We look for the biaxial strain in the (11-20) plane that brings the volume per atom of CaZn2P2 (P-3m1) to 18.08 Å³, to within 0.04 Å³, calculating with PET-OMAD-S+D3(BJ) in UPET 0.3.1. The settings available for the runs were -1.5, -0.75, 0, +0.75 and +1.5 %, and no others.

The first run, at +0.75 %, gives 17.91 Å³. The value so far is too low. Since stretching a crystal usually gives it more volume, the next setting should lie on the side that corrects this, so we try +1.5 %, which gives 18.11 Å³.

With this result inside the tolerance, we can stop the search. If we interpolate between the runs, a value of exactly 18.08 Å³ would lie near +1.387 %.